Finding the shear strain between [001] and [010] that gives ScTaV2Re2 (Imm2) a chosen mean nearest-neighbour distance

This page records a search for the shear strain between [001] and [010] at which the mean nearest-neighbour distance of ScTaV2Re2 (Imm2) comes to 2.7109 Å, with a tolerance of 0.0007 Å. All runs use optB88-vdW in SIESTA 5.4.2. Any answer must be taken from the settings that can actually be run, which are 0, +1.12, +2.25 and +3.38 %.

A first calculation at +3.38 % yields 2.6960 Å. The first setting tried sits at the edge of the range, and the result was too low. Only settings on one side are left to try. +2.25 % comes next and yields 2.7032 Å. The linear estimate based on the last two results is about +1.0 %, so the next run is at +1.12 %, the nearest available setting. It gives 2.7074 Å. From a straight line through the last two runs, the target should lie near +0.2 %. A run at 0 %, the nearest setting on offer, gives 2.7106 Å. This meets the target of 2.7109 Å within the tolerance, so no further runs are needed.